A wanted bulk modulus among crystals of space group Pc

Target: a bulk modulus of 157 GPa, tolerance 6 GPa, among 9 crystals of space group Pc. The calculations use MACE-MPA-0 in MACE and treat one candidate at a time. Each candidate already has a calculated volume per atom. The values are these:

| candidate | volume per atom (Å³) |
|---|---|
| TaSbP4O10 | 15.272 |
| Mg2SiGeN4 | 11.518 |
| HfVO4 | 10.990 |
| HfVS4 | 17.994 |
| HfVSe4 | 21.394 |
| AlGa2InAs2N2 | 17.725 |
| NaLiAl2O4 | 11.859 |
| TaNbP2 | 15.495 |
| Si6GeSn4C | 22.431 |

The choice follows a trend seen in earlier results for crystals of space group Pc. Those with a larger volume per atom mostly have a lower bulk modulus.

The candidate HfVO4 goes first and gives 191 GPa.

That is too high, so the next candidate has a larger volume per atom: NaLiAl2O4, at 11.859 Å³. It gives 71 GPa.

A linear estimate points to a volume per atom of roughly 11.236 Å³. The closest remaining candidate is Mg2SiGeN4, with 11.518 Å³. It yields 156 GPa.

This crystal meets the target of 157 GPa. The search ends after three runs.